Which of 14 films that contain nitrogen has a band gap of 4.50 eV, within 0.10 eV? We calculate the band gap with r2SCAN in the unnamed plane-wave code, one candidate at a time. Earlier calculations give the mean nearest-neighbour distance of each candidate, as the following table lists.

```
candidate         crystal structure    film  mean nearest-neighbour distance (Å)
BN(11-20)                  wurtzite   7.7 Å                                 1.49
ScAlGaN3(11-20)                P3m1   6.4 Å                                 1.89
GaAgBrN(11-20)                  R3m  10.0 Å                                 2.10
TiMo3C2N2(11-20)              P-3m1   7.1 Å                                 2.07
V3GeN(110)                     Cmcm   8.6 Å                                 2.03
TaNb5N6(10-10)                P-62m   8.9 Å                                 2.16
Sr2NF(001)                    Fd-3m  13.2 Å                                 2.56
Zr2N(100)                    rutile  13.4 Å                                 2.23
SiGeSnN4(010)                P2_1/m   6.3 Å                                 1.76
Ce2AsN(11-20)                  R-3m   3.8 Å                                 2.38
Ga2PN(11-20)                   P3m1   5.3 Å                                 2.00
CdCN2(11-20)                   R-3m  12.3 Å                                 1.49
ScAlN2(110)                  P4/mmm  17.2 Å                                 2.10
ZrTa2N3(10-10)                P-62m  13.7 Å                                 2.09
```

The choice of the next candidate follows a trend seen in earlier results for films that contain nitrogen: a larger mean nearest-neighbour distance mostly comes with a smaller band gap. We take ScAlN2(110) first and obtain a band gap of 1.47 eV. We are below the target and move to BN(11-20), whose mean nearest-neighbour distance of 1.49 Å is smaller. This gives 4.56 eV. This is the crystal the search looks for, and the search ends after two runs.